Candidates from a set of 9 crystals that contain tin are calculated one at a time with MS2 in GPAW 26.7.0, until one shows a minimum direct gap of 1.8 eV within 0.1 eV. A relaxation with PBEsol provides the crystal structures used here.

The table collects the mean atomic mass of the candidates, which we know before starting.

| candidate | structure | mean atomic mass (u) |
|---|---|---|
| SrSn2O3 | P2_1/m | 62.17 |
| MgSnSe2 | R-3m | 75.24 |
| SiSnC2 | P-4m2 | 42.70 |
| GeSnTeS | R3m | 87.75 |
| CaZr2SnO6 | P4/mmm | 43.72 |
| SiGe2Sn | P-4m2 | 73.01 |
| ZnCdSn2O6 | R3 | 51.12 |
| SnSiO4 | I-4 | 35.13 |
| SrSnO3 | R-3 | 50.87 |

We rely on earlier results for crystals that contain tin, in which a higher mean atomic mass mostly accompanies a smaller minimum direct gap, to select among the candidates.

A first calculation for MgSnSe2 gives 0.6 eV. This is too low, so we turn to a crystal with a lower mean atomic mass: SrSn2O3, with 62.17 u, gives 1.8 eV. With this result, the search finds the crystal that matches the target of 1.8 eV.